Among 10 crystals that contain magnesium, one with a band gap of 1.23 eV is sought. The tolerance is 0.10 eV. Calculations use WC in GPAW and cover one candidate per run.

Earlier calculations give the mean nearest-neighbour distance for every candidate. The table lists them.

| candidate | mean nearest-neighbour distance (Å) |
|---|---|
| Ca2MgTe3 (P-3m1) | 3.06 |
| MgSc (CsCl type) | 3.08 |
| MgZnAl2Ga2O8 (Imm2) | 1.94 |
| Mg3As2 (P-3m1) | 2.67 |
| Mg3AsP (Pmm2) | 2.61 |
| Mg2C (antifluorite) | 2.35 |
| LiMg2Tl (Heusler) | 2.99 |
| Mg2Pb (antifluorite) | 2.96 |
| Mg3AsP (P3m1) | 2.62 |
| Mg2GeO4 (spinel) | 1.88 |

Earlier results for crystals that contain magnesium show a trend. Those with a larger mean nearest-neighbour distance mostly have a smaller band gap. This guides the choice of candidates. Run 1: MgZnAl2Ga2O8. Result: 3.40 eV. The value lies above the target. So the next candidate should have a larger mean nearest-neighbour distance. Mg3As2 is chosen, at 2.67 Å. Its result is 0.90 eV. A linear estimate from the last two results gives a mean nearest-neighbour distance of about 2.57 Å. The closest remaining candidate is Mg3AsP (Pmm2), with 2.61 Å. Its result is 1.17 eV. This crystal matches the target of 1.23 eV. The search is complete after three runs.